**Finding the biaxial strain in the (010) plane that gives Mg3ZnS4 (C2/m) a chosen in-plane stress**

The question here is at which biaxial strain in the (010) plane the in-plane stress of Mg3ZnS4 (C2/m) reaches −2.303 GPa, to within 0.400 GPa. We answer it with r2SCAN calculations in VASP. The set of possible runs is fixed: -2.4, -1.2, +1.2 and +2.4 %.

The first run, at +2.4 %, gives 3.991 GPa. As more stretching needs more tensile stress, and the result so far is too high, +1.2 % is tried next. It yields 2.072 GPa. A straight line through the last two runs reaches the target at about −1.5 %. The nearest available setting is −1.2 %, which gives −2.253 GPa. That is within the tolerance, and the search is complete.